A wanted mean nearest-neighbour distance for Si7Sn (R3m), reached by changing the biaxial strain in the (0001) plane

Search over biaxial strain in the (0001) plane for Si7Sn (R3m). Target mean nearest-neighbour distance: 2.381 Å within 0.001 Å. Each run is a PET-OMAD-S calculation in UPET 0.3.1. The available settings are -2, -1, 0, +1 and +2 %. No others can be run.

Starting point: -1 %. Result: 2.371 Å. Stretching a crystal usually moves its atoms apart. The value so far is too low. So 0 % is tried next. It gives 2.374 Å.

The last two points on a straight line give about +2.3 % for the target. The run goes to +2 %, the nearest option, and gives 2.382 Å. The value is within the tolerance. The target was 2.381 Å. Runs made: three runs.